A minimum direct gap of 5.2 eV, within 0.2 eV, is wanted from one of 10 crystals that contain oxygen. Calculations with PBEsol+D3 in PySCF 2.15.1 test the candidates one after another. The structures were relaxed beforehand with PBEsol.

The mean atomic mass of every candidate is known in advance. It is listed below.

\begin{tabular}{lr}
\hline
candidate & mean atomic mass (u) \\
\hline
Li2O (antifluorite) & 10 \\
GeO2 (P3\_221) & 35 \\
AlBiO3 (cubic perovskite) & 57 \\
GeO2 (rutile) & 35 \\
SnO2 (P3\_221) & 50 \\
MgO (rock salt) & 20 \\
ZnGa4CdO8 (F-43m) & 42 \\
Si2N2O (Cmc2\_1) & 20 \\
SiO2 (rutile) & 20 \\
SnO2 (rutile) & 50 \\
\hline
\end{tabular}

Among crystals that contain oxygen, those with a higher mean atomic mass mostly have a smaller minimum direct gap, according to earlier results. The search follows this.

We start with ZnGa4CdO8, which gives 1.9 eV.

That is too low. So we take a crystal with a lower mean atomic mass: Li2O, at 10 u. It gives 5.3 eV.

The target was 5.2 eV, and this crystal meets it. We stop after two runs.